We want the mean nearest-neighbour distance of TiO2 (P6_222) to be 1.873 Å, give or take 0.006 Å. The setting we change is the share of Ti replaced by Sn. Each run is a PBE calculation in Quantum ESPRESSO 7.5. Keep the available settings in mind. They are 0, 33.3, 66.7 and 100 %, and nothing in between.

The first try is at 0 %, and it gives 1.820 Å.

The first run sat at one end of the settings, and the value was too low. There is nowhere to go but the other way. So the next run uses 66.7 %, which gives 1.875 Å. Good, that is within the tolerance. No more runs are needed.